For InAgAu2Sn (P3m1) I look for the pressure that brings the mean nearest-neighbour distance to 2.7786 Å within 0.0040 Å. The runs are revPBE calculations done in SIESTA 5.4.2. For this question I am restricted to runs at 0, 2, 4 and 6 GPa.

Beginning with 0 GPa, I get 2.8466 Å.

So far the result is too high. It is known that pressure usually brings the atoms closer together. This points me to 4 GPa, and that run gives 2.7910 Å.

The last step went the right way but not far enough, so I go on to 6 GPa. It gives 2.7691 Å.

The target of 2.7786 Å lies between the results for 4 GPa and 6 GPa, which are neighbouring settings, but neither result is within the tolerance. The closest is 6 GPa, with 2.7691 Å. A straight line between the two results reaches the target at about 5.1 GPa.